I want to find, among 12 crystals that contain zinc, one with a formation energy of −0.9862 eV/atom within 0.0800 eV/atom. Each candidate is calculated separately with PBE in SIESTA. The table below shows the mean nearest-neighbour distance for every candidate, taken from earlier calculations.

| candidate | mean nearest-neighbour distance (Å) |
|---|---|
| SrZnO2 (P4/mmm) | 2.4142 |
| Mg2ZnAg3 (R-3m) | 2.7790 |
| Cu2ZnSnS4 (I-42m) | 2.3462 |
| Lu2Zn17 (R-3m) | 2.5818 |
| MgZn5Pb2Te8 (P3m1) | 2.7752 |
| MgZnCd2O4 (Cm) | 2.0594 |
| CaZnO2 (P-6m2) | 2.1858 |
| ZnCdSiGeO6 (R3) | 1.9018 |
| Zn2Cd2SO3 (P4/mmm) | 2.2312 |
| YZnSi (P-62m) | 2.7254 |
| Mg3Zn2O5 (I4/mmm) | 2.1407 |
| Zn3Cd2HgS6 (P1) | 2.4236 |

In earlier results for crystals that contain zinc, the formation energy is mostly higher when the mean nearest-neighbour distance is larger. This tells me which candidate to try. First I calculate Mg2ZnAg3: −0.1462 eV/atom. Too high. I move to a smaller mean nearest-neighbour distance and choose Zn3Cd2HgS6 (2.4236 Å), which gives −0.6891 eV/atom. I draw a straight line through the last two results. It meets the target at a mean nearest-neighbour distance near 2.2291 Å, so I take Zn2Cd2SO3, with 2.2312 Å, and get −1.0376 eV/atom. This crystal is the answer, and I need no further candidates.